We search 11 crystals of three elements for a longitudinal speed of sound of 3.122 km/s, within 0.200 km/s, running r2SCAN in the unnamed plane-wave code for one candidate at a time. We start from the mean nearest-neighbour distance of each candidate, known from earlier calculations:

| candidate | structure | mean nearest-neighbour distance (Å) |
|---|---|---|
| TiNb2C3 | P-3m1 | 2.211 |
| CdPb3Te4 | Pm-3m | 3.213 |
| Ti2CO | R-3m | 2.123 |
| MgGe2O5 | Cmcm | 1.857 |
| Ge3SeS2 | P-3m1 | 2.723 |
| Sc2AlCo | P4/mmm | 2.792 |
| Ta2PtW | P4/mmm | 2.792 |
| HgZnTe2 | P6_3mc | 2.698 |
| HfWN2 | P-6m2 | 2.197 |
| Y3MgN | Pm-3m | 2.642 |
| AlIn3N4 | R-3m | 2.235 |

We choose candidates with one rule in mind: in earlier results for crystals of three elements, those with a larger mean nearest-neighbour distance mostly had a lower longitudinal speed of sound. We start with Sc2AlCo. Its longitudinal speed of sound comes out as 6.036 km/s. The value is above the target. A larger mean nearest-neighbour distance is therefore sought, and CdPb3Te4 (3.213 Å) is calculated next, giving 3.079 km/s. This is the crystal we were looking for, so the search ends here.